The task is to find the biaxial strain in the (001) plane at which TiMoN2 (Imm2) has a density of 7.544 g/cm³, within 0.020 g/cm³, using r2SCAN+rVV10 in VASP 6.6.1. The choice is limited to -2.4, -1.6, -0.8 and 0 %, since runs are possible only there.

The first run, at 0 %, gives 7.309 g/cm³. The value so far is too low. Since stretching a crystal usually lowers its density, the next setting is -0.8 %, which gives 7.399 g/cm³. By a straight line through the last two points the target lies at about -2.09 %. The run at -2.4 %, nearest to it, gives 7.583 g/cm³. Between -2.4 % and -0.8 % the target must be crossed, so -1.6 % comes next. It gives 7.491 g/cm³. No setting meets the target of 7.544 g/cm³. It lies between the results for -2.4 % and -1.6 %, and the closer of these is -2.4 % with 7.583 g/cm³. Linear interpolation places the target near -2.06 %.